The aim is to find the strain along [001] under uniaxial stress at which NiCu2PbS4 (I-4) has a transverse strain of -0.35 %, within 0.07 %. The transverse strain is calculated with PBEsol in SIESTA. For this search, runs are limited to -1.6, -0.8, +0.8 and +1.6 %.

Starting point: -0.8 %, with a result of 0.35 %.

With the result too high, the search turns to the side indicated by physics: a crystal that is stretched in one direction usually shrinks across it. Accordingly, +0.8 % is run next and returns -0.35 %. That lies within the tolerance, so no further run is needed. Total: two runs.